Search over biaxial strain in the (0001) plane for a chosen strain normal to the plane of Ga2TeSe (P3m1)

I want the biaxial strain in the (0001) plane that brings the strain normal to the plane of Ga2TeSe (P3m1) to -0.486 %, within 0.090 %, and I find it through PET-OMat-S+D3(BJ) calculations in UPET 0.3.1. Only the following settings can be used for a run: -1.6, -0.8, +0.8 and +1.6 %.

The run at -1.6 % comes first and gives 0.954 %. At this point the result was too high. It is known that a crystal that is stretched in a plane usually gets thinner across it, so the next run used +0.8 % and gave -0.427 %. This result is close enough to the target of -0.486 %, and I end the search after two runs.